Finding the share of Hf replaced by Zr that gives HfS2 (CdI2 type) a chosen maximum zone-centre vibration frequency

For HfS2 (CdI2 type), we want the share of Hf replaced by Zr that gives a maximum zone-centre vibration frequency of 338.5 cm⁻¹ within 0.5 cm⁻¹. Calculations with r2SCAN+D3(BJ) in GPAW settle this. We can run the calculations at 0, 25, 50, 75 and 100 %, and at no other settings.

We start at 75 % and obtain 334.2 cm⁻¹. Too low so far, and with one point the direction is unknown. The run at 100 % gives 330.9 cm⁻¹. A straight line through the last two runs reaches the target at about 42 %. The nearest available setting is 50 %, which gives 336.3 cm⁻¹. From the last two runs, a linear estimate places the target at about 30 %. At 25 %, the nearest available setting, we obtain 338.7 cm⁻¹. This meets the target of 338.5 cm⁻¹ within the tolerance, so no further runs are needed. In total the search took four runs.